SiGe3 (P3m1): finding the share of Ge replaced by As that gives a chosen lattice parameter c

This section determines the share of Ge replaced by As at which SiGe3 (P3m1) attains a lattice parameter c of 13.0124 Å, with a tolerance of 0.0030 Å. All runs use PBEsol in GPAW. Runs are possible at 0, 1.85, 4.17 and 16.67 % and at no other setting.

A first calculation at 16.67 % gives 12.7789 Å. With the first run at the edge of the range and its value too low, one side of the range is closed. The next run is at 4.17 %. Its value is 12.9883 Å. The last two runs define a straight line. It meets the target at roughly 2.7 %, so the next run is at 1.85 %. The value is 13.0043 Å. By a linear estimate, the target lies at about 0.7 %. The closest setting we can use is 0 %, which gives 13.0129 Å. The tolerance is satisfied. The search therefore ends.

The following table gathers the runs just described. Their order is the order of execution.

```
share replaced (%)    c (Å)
16.67               12.7789
4.17                12.9883
1.85                13.0043
0                   13.0129
```